The effective electron mass of crystals of four elements: selecting a candidate with a desired value

Which of 10 crystals of four elements has an effective electron mass of 0.28 mₑ, to within 0.02 mₑ? To answer this, the effective electron mass is calculated with LDA in GPAW for one candidate at a time. These calculations start from structures that had already been relaxed with PBEsol.

The band gap of each candidate is known from earlier calculations and is listed below.

```
candidate,band gap (eV)
SiGeSn2O8 (P3),2.659
KLaZr2O6 (P4/mmm),2.976
HfTi2SnO8 (P2),3.070
GeSnSe2S2 (C2),1.430
AlIn4As2P3 (Cm),0.458
Sc2AlGaSe6 (R3),0.737
AlGaCu2O4 (P-3m1),1.407
AlGaAg2Se4 (I-4),0.530
RbMg4ScAs4 (P2/m),0.349
LiGaSiO4 (C2/m),3.496
```

For crystals of four elements, earlier results suggest that a larger band gap usually accompanies a larger effective electron mass, and the candidates are chosen with this in mind.

1. The search begins with AlIn4As2P3, whose effective electron mass is calculated to be 0.04 mₑ.
2. The result lies below the target. A candidate with a larger band gap is therefore selected, namely GeSnSe2S2, at 1.430 eV, and its calculation yields 0.25 mₑ.
3. To raise the result, the search moves to a larger band gap, selecting SiGeSn2O8 (2.659 eV). The value obtained is 0.64 mₑ.

On the basis of the results obtained so far and the criterion that guided the search, the desired crystal would be expected to have a band gap between 1.430 eV and 2.659 eV. None of the remaining candidates falls within this interval, and the search therefore ends without a match. The closest result was that of GeSnSe2S2, at 0.25 mₑ.